### Which biaxial strain in the (0001) plane gives Ir5B4 (P6_3/mmc) the density we want?

For Ir5B4 (P6_3/mmc), which biaxial strain in the (0001) plane gives a density of 16.58 g/cm³, within 0.01 g/cm³? I find out by running PBEsol calculations in VASP. I can only run the calculations at 0, +1, +2 and +3 %, so the answer must be picked from these settings.

The first calculation is at +2 %. It gives 16.67 g/cm³. The value so far is too high. Since stretching a crystal usually lowers its density, I know which side to search on, and I try +3 % next. It gives 16.58 g/cm³. The result lies within the tolerance, so I am done after two runs.